Which of 9 crystals of four elements reaches a formation energy of −2.687 eV/atom, within 0.100 eV/atom? Each candidate is calculated in turn with PBEsol in Quantum ESPRESSO 7.5. Already known for each candidate is the mean atomic mass, listed as follows.

<table>
<tr><th>candidate</th><th>mean atomic mass (u)</th></tr>
<tr><td>AlGa4In3N8 (Pm)</td><td>48</td></tr>
<tr><td>FeNi3Ag2O8 (R-3m)</td><td>41</td></tr>
<tr><td>CsRbBr2O6 (R3m)</td><td>47</td></tr>
<tr><td>GaCuSiSe4 (Ama2)</td><td>68</td></tr>
<tr><td>AlNiCuIr (P4mm)</td><td>85</td></tr>
<tr><td>Ti2NbVO8 (Pmmm)</td><td>31</td></tr>
<tr><td>Li4Ta3NbO12 (R3)</td><td>43</td></tr>
<tr><td>ZrHfTi2O8 (Amm2)</td><td>41</td></tr>
<tr><td>BaCaPdO3 (C2/c)</td><td>55</td></tr>
</table>

Among crystals of four elements, a higher mean atomic mass has mostly come with a higher formation energy in earlier results, which guides the selection.

First, CsRbBr2O6 is calculated, giving −0.724 eV/atom.

Since the result lies above the target, the next candidate should have a lower mean atomic mass. The choice is Ti2NbVO8 (31 u), giving −2.821 eV/atom.

The result is too low, which points to a higher mean atomic mass. The next candidate is therefore ZrHfTi2O8, with a mean atomic mass of 41 u, and it gives −3.254 eV/atom.

For ZrHfTi2O8, the result departs from the target despite the rule of thumb. The mean atomic mass is evidently not the only factor, and the search proceeds. Since the result is too low, Li4Ta3NbO12 is taken next, with its higher mean atomic mass of 43 u. It gives −2.745 eV/atom.

With this value inside the tolerance, the search is complete after four runs.